The aim is the share of In replaced by Ga giving InS (single layer) a band gap of 2.434 eV, within 0.020 eV, found by PBEsol calculations in VASP. The runs are restricted to 0, 33.3, 50, 83.3 and 100 %.

A first calculation at 100 % yields 2.491 eV. The next run uses 50 % and gives 2.256 eV. It lies on the only remaining side, because the first run, at an extreme setting, was too high. By a straight line through the two latest runs, the target lies at about 88 %, so 83.3 % is next, giving 2.436 eV. As this lies within the tolerance, no further runs are needed. The search took three runs.